Among 8 crystals that contain aluminium, I looked for one with a mean nearest-neighbour distance of 2.748 Å to within 0.040 Å, running r2SCAN in the unnamed plane-wave code on one candidate after the other. The table below gives the known mean atomic mass of each candidate.

```
candidate      structure  mean atomic mass (u)
AlGa3Sb4            Amm2                 90.40
TaAl           CsCl type                103.97
Al4Si2GeSnO14         Cm                 26.34
AlIn2Sb2As          Imm2                 95.84
Al2Ga2SiO8          C2/m                 26.88
Hf2Al3Ni            R-3m                 82.77
TiAl              P4/nmm                 37.42
ZnAl2Te4           P-42m                 89.96
```

For crystals that contain aluminium, earlier results link a higher mean atomic mass to a larger mean nearest-neighbour distance in most cases. This is used to pick the next candidate.

The first candidate is AlIn2Sb2As, with a mean nearest-neighbour distance of 2.623 Å. That is too low, so the next pick has a higher mean atomic mass: TaAl, with 103.97 u. It gives 2.777 Å. That matches the target within the tolerance, so the search stops with this crystal.